Finding the biaxial strain in the (0001) plane that gives SiO2 (P3_221) a desired band gap

For SiO2 (P3_221), the biaxial strain in the (0001) plane is sought at which its band gap comes to 5.73 eV, within 0.01 eV, by means of PBE calculations performed with ABINIT. Structural relaxation had been performed earlier with PBEsol, and the resulting crystal structures were used as they were. Calculations are available only at -2.4, -1.2, 0, +1.2 and +2.4 %, so the answer can be given only in terms of these settings.

The search begins at 0 %, where the calculation yields 5.79 eV.

This value is above the target, and to find out which way to proceed a second run is made at +1.2 %, which gives 5.73 eV. This lies within the tolerance of the target, and the search therefore ends here.